### Screening crystals that contain ruthenium for a given maximum atomic spin moment

Which of 13 crystals that contain ruthenium has a maximum atomic spin moment of 0.814 μB, within 0.080 μB? We calculate the maximum atomic spin moment for one candidate at a time with TPSS in VASP. We used crystal structures relaxed earlier with PBE. The density of states near the Fermi level of every candidate is already known from earlier calculations. The table below collects these values.

| candidate | DOS within 0.2 eV of the Fermi level (states/eV per atom) |
|---|---|
| CoRu (Cmmm) | 1.417 |
| NbRuPb2O6 (P4/mmm) | 0.247 |
| La2AlRuO6 (P4/mmm) | 0.222 |
| Sr2NbRuO6 (I4/m) | 0.319 |
| SrRuO3 (cubic perovskite) | 0.316 |
| Fe2NiRu (P4/mmm) | 1.531 |
| TiRuPb2O6 (P4/mmm) | 0.281 |
| BaSrRu2O6 (Imm2) | 0.297 |
| CoRu (P2/m) | 1.446 |
| CoIr2Ru (C2/m) | 1.116 |
| NdRuO3 (cubic perovskite) | 1.489 |
| AlCdCoRu (P4mm) | 0.965 |
| Zr2VRu3Si3 (Amm2) | 0.601 |

Looking at earlier results for crystals that contain ruthenium, a higher density of states near the Fermi level usually comes with a larger maximum atomic spin moment. The search makes use of this. First up is CoRu (Cmmm), which gives 1.180 μB. With the result above the target, we try CoIr2Ru, whose density of states near the Fermi level of 1.116 states/eV per atom is lower. Its result is 1.283 μB. The outcome for CoIr2Ru runs against the rule of thumb, so the density of states near the Fermi level cannot be all that matters. We proceed with the remaining candidates. Since the result is above the target, the next candidate should have a lower density of states near the Fermi level. We pick Zr2VRu3Si3 (0.601 states/eV per atom), which gives 1.099 μB. The last result is too high, which points to a crystal with a lower density of states near the Fermi level. For Sr2NbRuO6, with 0.319 states/eV per atom, we get 0.771 μB. It therefore matches the target of 0.814 μB, and the search is complete.